### Screening crystals of space group Cmmm that contain oxygen for a target longitudinal speed of sound

One at a time, candidates from 11 crystals of space group Cmmm that contain oxygen are calculated with PBEsol in the unnamed plane-wave code, until one shows a longitudinal speed of sound of 6.4 km/s within 0.1 km/s. For each candidate, the mean atomic mass is already known:

```json
[
  {"candidate": "TiSnO4", "mean atomic mass (u)": 38.4},
  {"candidate": "AlMoO4", "mean atomic mass (u)": 31.2},
  {"candidate": "MoSnO4", "mean atomic mass (u)": 46.4},
  {"candidate": "ScWO4", "mean atomic mass (u)": 48.8},
  {"candidate": "ZrHfO4", "mean atomic mass (u)": 55.6},
  {"candidate": "VSnO4", "mean atomic mass (u)": 38.9},
  {"candidate": "SiGeSn2O8", "mean atomic mass (u)": 38.8},
  {"candidate": "HfSnO4", "mean atomic mass (u)": 60.2},
  {"candidate": "YWO4", "mean atomic mass (u)": 56.1},
  {"candidate": "LaWO4", "mean atomic mass (u)": 64.5},
  {"candidate": "Ba2CaTi3O9", "mean atomic mass (u)": 40.2}
]
```

Earlier results for crystals of space group Cmmm that contain oxygen show that those with a higher mean atomic mass mostly have a lower longitudinal speed of sound. This guides the choice of the next candidate.

The first candidate is SiGeSn2O8, with a longitudinal speed of sound of 7.8 km/s. Too high, so ZrHfO4 is tried next, with a higher mean atomic mass of 55.6 u. Its result is 6.9 km/s. The result is above the target. The next candidate, HfSnO4, has a higher mean atomic mass of 60.2 u and gives 6.4 km/s. With this result the target is met, and the search among the crystals is complete.